## Searching among sheets that contain tantalum for a target work function

The search covers 15 sheets that contain tantalum, of which one with a work function of 5.00 eV, to within 0.04 eV, is required. Each candidate is calculated individually with PBE+D3(BJ) in the unnamed code.

The mean nearest-neighbour distance of each candidate is known from earlier calculations and is listed below.

```
candidate                   form  mean nearest-neighbour distance (Å)
TaSn2SeS5               2 layers                                2.494
TaSnSe4             single layer                                2.625
TaFeSe4             single layer                                2.444
Ta2PdSe5                2 layers                                2.553
Zr2HfTaS8           single layer                                2.501
TaSe2                   5 layers                                2.595
TaWS4                   3 layers                                2.423
TaMoSe4                 3 layers                                2.553
TaSnS4                  2 layers                                2.483
TaWSe4                  2 layers                                2.552
Ta4MoS10                2 layers                                2.445
TaBiS4                  4 layers                                2.490
TaS2       turned 180°, S over S                                2.469
ZrHfTaSe6           single layer                                2.633
TaSnSe2S2               2 layers                                2.530
```

For sheets that contain tantalum, earlier results suggest that a larger mean nearest-neighbour distance usually accompanies a smaller work function, and the candidates are chosen with this in mind.

The search begins with TaWS4, whose work function is calculated to be 5.85 eV.

This result is too high, so a crystal with a larger mean nearest-neighbour distance is taken next: Ta2PdSe5, with a mean nearest-neighbour distance of 2.553 Å. It gives 5.02 eV.

The result matches the target of 5.00 eV, so this crystal is the one sought.